The task is to find, among 12 crystals that contain oxygen, one with a bulk modulus of 111 GPa within 3 GPa. Candidates are calculated one by one with PBE in VASP 6.6.1.

The table gives the formation energy of the candidates, known from earlier calculations.

```
candidate,structure,formation energy (eV/atom)
BaSrHfTiO6,Pmmm,-3.24
ScAlAg2O4,P-3m1,-2.08
ScTaO4,Cmmm,-3.16
HfO2,P4_2/nmc,-3.51
Zr3GeO8,Immm,-2.91
HfGeO4,I-4m2,-2.51
GeO2,rutile,-1.61
Li2TaNbO6,P4/m,-2.57
GeS2O6,P2_1/c,-1.22
Li2SnTeO6,R3,-1.57
GaInBi2O6,P-6m2,-1.39
Cd4SiSnO8,F-43m,-1.45
```

The search is guided by a trend seen in earlier results for crystals that contain oxygen: where the formation energy is higher, the bulk modulus is mostly lower. Starting with HfGeO4, the result is 172 GPa. The result is too high. A crystal with a higher formation energy follows, GaInBi2O6 at −1.39 eV/atom, and gives 134 GPa. This is too high, so the next candidate has a higher formation energy: GeS2O6, at −1.22 eV/atom. It gives 43 GPa. After three runs, no crystal has been found. The results and the guiding rule place the formation energy of the wanted crystal between −1.39 eV/atom and −1.22 eV/atom. None of the remaining candidates has a formation energy in this interval. The nearest value, 134 GPa, belongs to GaInBi2O6.